Among 13 crystals of space group P-3m1 that contain sulfur, a crystal with a band gap of 0.69 eV, within 0.05 eV, is sought. Candidates are calculated one after another with HSE06@PBE, using GPAW 26.7.0. The crystal structures had been relaxed with PBE+D3(BJ) beforehand. The mean atomic mass is already known for each candidate and is listed in the following table.

```
candidate	mean atomic mass (u)
PtSn2S6	69.43
Al2S3	30.03
In2S3	65.16
PtSnSe2S2	89.31
HfPtSe2S2	99.27
Hf2SnS6	74.23
ZrSn2S6	57.89
ZrHfS4	66.33
WMoS4	68.01
W2SeS3	90.47
Sn3Se2S4	71.37
ZrSn4S10	59.11
Sb2S3	67.94
```

Earlier results for crystals of space group P-3m1 that contain sulfur show that those with a higher mean atomic mass mostly have a smaller band gap. This guides the choice of candidates.

The search starts with Sn3Se2S4, for which the calculation gives 1.15 eV. To bring the result down, a candidate with a higher mean atomic mass is needed. The next calculation is for PtSnSe2S2, with a mean atomic mass of 89.31 u, and gives 0.77 eV. Joining the last two results by a straight line places the target near a mean atomic mass of 93.09 u. Among the candidates left, W2SeS3 (90.47 u) is the closest, and its calculation yields 1.12 eV. The result for W2SeS3 departs from the expected trend and lies further from the target. This indicates that the mean atomic mass alone does not govern the outcome. The search proceeds nonetheless. As the value is too high, a candidate with a higher mean atomic mass is selected, namely HfPtSe2S2, with 99.27 u. Its result is 0.72 eV. With this result inside the tolerance, the search identifies this crystal as the one sought.